### Screening crystals of space group I-42m that contain selenium for a target density

The question was which of 12 crystals of space group I-42m that contain selenium had a density of 4.846 g/cm³, within 0.090 g/cm³. The density was calculated for one candidate at a time with PBEsol in VASP 6.6.1.

The candidates are listed below with their known mean atomic mass.

```
candidate   mean atomic mass (u)
HfSn3Se8                      97
Cu2HgSnSe4                    95
ZrZnAg2Se4                    86
Au2HgSnSe4                   129
CdAg2GeSe4                    90
Mg2InAgSe4                    73
Ag2HgSnSe4                   106
Rb2GaInSe4                    84
Ca2InAgSe4                    77
Al4SeCN2                      28
CaCu2GeSe4                    69
Zn2InCuSe4                    78
```

The choice of candidates followed earlier results for crystals of space group I-42m that contain selenium, in which a higher mean atomic mass mostly came with a higher density.

Zn2InCuSe4 was calculated first. Its density was 5.575 g/cm³. A candidate with a lower mean atomic mass was needed because the result was too high. CaCu2GeSe4, with 69 u, gave 4.909 g/cm³. As this crystal met the target of 4.846 g/cm³, it was taken as the result of the search.